**Identifying a crystal with a specified density among crystals of space group P4/mmm**

Among 10 crystals of space group P4/mmm, a crystal is sought whose density lies within 0.20 g/cm³ of 6.22 g/cm³. The density is obtained candidate by candidate from PBEsol calculations in SIESTA 5.4.2. The search can draw on the mean atomic mass, which is known for each candidate and listed below.

```
candidate   mean atomic mass (u)
ZrCrN2                     42.81
Y3Zn2Au                    99.07
Na2AgN                     41.96
ZrTiCN                     41.28
YAlN2                      35.98
NaLi2TlTe3                 89.15
KNaH2                      16.03
LiAg                       57.41
Sr2TaBiO6                  66.12
Ta2RuW                    161.70
```

For crystals of space group P4/mmm, a higher mean atomic mass has mostly been accompanied by a higher density in earlier results. This relation is used to direct the search.

The search started from KNaH2, for which the calculated density is 1.45 g/cm³. As the value is too low, the search moved to a higher mean atomic mass, taking Sr2TaBiO6 (66.12 u). The outcome was 7.23 g/cm³. From a linear estimate through the last two points, a mean atomic mass of about 57.37 u is expected to meet the target. LiAg, with 57.41 u, lies closest, and it gave 6.42 g/cm³. This crystal meets the requirement, and the search is accordingly closed.